The question addressed is which biaxial strain in the (0001) plane brings the band gap of InAlN2 (P3m1) to 0.879 eV, within 0.006 eV. Answers are obtained from PBE calculations carried out in Quantum ESPRESSO. Calculations are available only at the following settings: -2, -1, 0, +1 and +2 %.

The initial setting is 0 %. This gives 0.910 eV. As the result exceeds the target and its dependence on the setting is not yet known, a second point is taken at +1 %, which gives 0.933 eV. Drawing a straight line through the two most recent points, one expects the target at roughly −1.3 %. The run at −1 %, the nearest available setting, gives 0.875 eV. With this result inside the tolerance, the search is complete after three runs.